We look for a band gap of 5.44 eV, within 0.10 eV, among 14 crystals of three elements. Each candidate is calculated separately. The method is PBE+D3(BJ), the unnamed program. Below is the volume per atom of each candidate, as found in earlier calculations.

| candidate | volume per atom (Å³) |
|---|---|
| SrTiO3 (I4/mcm) | 11.93 |
| Sn5Se4S6 (P1) | 23.82 |
| TiHSe2 (P-3m1) | 15.09 |
| Zr4HSe8 (P-3m1) | 21.77 |
| H4C2O (P2_1/c) | 9.06 |
| Ga8Se5S3 (Pm) | 23.47 |
| Ga8Se3S5 (Pm) | 22.75 |
| KTaO3 (cubic perovskite) | 12.84 |
| PCS4 (I4/mmm) | 15.37 |
| H2C2O (P-1) | 10.41 |
| H2C2O (P2_1) | 10.54 |
| Zr2BAs3 (P3m1) | 18.36 |
| KPt4S8 (P-3m1) | 24.64 |
| BaTiO3 (R3m) | 12.98 |

The volume per atom helps us here. In earlier results for crystals of three elements, crystals with a larger volume per atom mostly had a smaller band gap.

1. We begin with KTaO3 and obtain 2.20 eV.
2. The value is below the target. Next comes H4C2O, whose volume per atom is smaller at 9.06 Å³. The result is 5.46 eV.

This is the crystal we want. It took two runs to find it.